### Finding the thickness of a film with (11-20) faces that gives CdNiO2 (P3m1) the right density of states near the Fermi level

At what thickness of a film with (11-20) faces does CdNiO2 (P3m1) arrive at a density of states near the Fermi level of 0.457 states/eV per atom, give or take 0.007 states/eV per atom? The search below answers this with LDA calculations in Quantum ESPRESSO. Because runs can only be performed at 4.9, 6.5, 8.1 and 9.8 Å, the question comes down to choosing among these settings.

A first calculation at 9.8 Å yields 0.595 states/eV per atom. The search began at the edge of the range, where the result turned out too high. That narrowed the options to settings on one side only, and the following run, with 6.5 Å, gives 0.476 states/eV per atom. Since the last step was on course but too small, the next run is placed further along, at 4.9 Å, and yields 0.454 states/eV per atom. That is within the tolerance, so the search ends there, after three runs.